Our target is a maximum zone-centre phonon frequency without LO shift of 420.5 cm⁻¹ for LuSi2 (P6/mmm), within 2.0 cm⁻¹. We vary the biaxial strain in the (0001) plane and calculate each setting with MACE-MPA-0 in MACE. Runs are available at 0, +0.5, +1 and +1.5 % and at no other setting, so the answer must be one of these.

We begin at +1.5 %, which gives 395.9 cm⁻¹. Our first choice is the setting at one end of the range, and the result is too low. Only one side is left to search. We continue with +1 %, which gives 408.1 cm⁻¹. We fit a straight line to the last two runs and read off about +0.49 %. The run at +0.5 %, nearest to that, gives 420.4 cm⁻¹. With this value inside the tolerance, the search is complete after three runs.